# Search among films that contain zinc for a given electron affinity

This section looks among 12 films that contain zinc for one whose electron affinity lies within 0.050 eV of 3.430 eV. Each candidate was calculated in turn with PW91 in GPAW. The structures used here had previously been relaxed with PBEsol. Earlier calculations give the band gap for every candidate, as shown below.

```
candidate	crystal structure	film	band gap (eV)
Zn2TeSe(11-20)	P3m1	6.2 Å	2.221
ZnO(001)	rock salt	6.4 Å	0.804
ZnP2(001)	P4_12_12	4.6 Å	1.536
Zn6Te5Se(100)	C2	6.4 Å	1.707
MgZnNF(11-20)	P-6m2	3.5 Å	2.484
MgZn2SnO4(010)	–	11 Å, Sn at the surface	2.116
ZnCdHgSe3(11-20)	P3m1	10.5 Å	1.021
MgZnO2(010)	–	11 Å, Mg at the surface	1.744
MgZn2CdO4(010)	–	11 Å, Cd at the surface	0.681
Zn2SeS(11-20)	R3m	7.8 Å	2.212
ZnCdSe2(11-20)	P3m1	8.3 Å	1.790
ZnCd2Te3(11-20)	P3m1	6.7 Å	1.700
```

The choice was guided by earlier results for films that contain zinc, in which a larger band gap mostly came with a smaller electron affinity. A first calculation for ZnO(001) gave 4.313 eV. The value was too high. MgZnO2(010) has a larger band gap (1.744 eV) and gave 3.520 eV. I estimated the required band gap at about 1.851 eV with a straight line through the last two points. ZnCdSe2(11-20), at 1.790 eV, was the closest match left and gave 4.072 eV. The result for ZnCdSe2(11-20) moved away from the target, against the rule of thumb, so the band gap is not all that counts. To bring the value down, I chose Zn2TeSe(11-20), whose band gap is larger at 2.221 eV. Its result was 3.422 eV. That places the crystal within the tolerance, and the search among the candidates ended there.